# Screening crystals that contain arsenic for a target effective hole mass

Calculations with TPSS in VASP, done for one candidate at a time, are used to find which of 15 crystals that contain arsenic has an effective hole mass of 0.321 mₑ, within 0.010 mₑ.

From earlier calculations, the band gap of every candidate is already known, as listed below.

<table>
<tr><th>candidate</th><th>structure</th><th>band gap (eV)</th></tr>
<tr><td>Al2SbAs</td><td>P-4m2</td><td>0.82</td></tr>
<tr><td>CaSiAs2</td><td>I-42d</td><td>0.86</td></tr>
<tr><td>AlGa2SbAs2</td><td>I-4m2</td><td>0.36</td></tr>
<tr><td>Al4As3P</td><td>Pm</td><td>1.79</td></tr>
<tr><td>MgSnAsP</td><td>I2_12_12_1</td><td>1.00</td></tr>
<tr><td>Al2InAsP2</td><td>P3m1</td><td>1.45</td></tr>
<tr><td>Al5As4P</td><td>Cm</td><td>1.52</td></tr>
<tr><td>AlInAs2</td><td>R3m</td><td>0.61</td></tr>
<tr><td>Al2Ga3As5</td><td>I-4m2</td><td>1.02</td></tr>
<tr><td>AlAs</td><td>wurtzite</td><td>1.85</td></tr>
<tr><td>AlAs</td><td>zinc blende</td><td>1.54</td></tr>
<tr><td>Al2In4As3P3</td><td>Cm</td><td>0.69</td></tr>
<tr><td>BAs</td><td>zinc blende</td><td>1.19</td></tr>
<tr><td>Al3AsP2</td><td>Imm2</td><td>1.54</td></tr>
<tr><td>Mg6As2PBr3</td><td>R32</td><td>0.82</td></tr>
</table>

Among crystals that contain arsenic, a larger band gap has mostly gone with a larger effective hole mass in earlier results, and the search uses this as a guide.

Starting with Al2SbAs, the calculation gives 0.205 mₑ.

For BAs, chosen for its larger band gap of 1.19 eV after a result that was too low, the calculation gives 0.228 mₑ.

With the value below the target, AlAs (zinc blende) is tried next for its larger band gap of 1.54 eV. The result is 0.250 mₑ.

This is too low, so a crystal with a larger band gap comes next: AlAs (wurtzite), whose band gap is 1.85 eV. It gives 0.316 mₑ.

With this crystal found, the search is complete after four runs.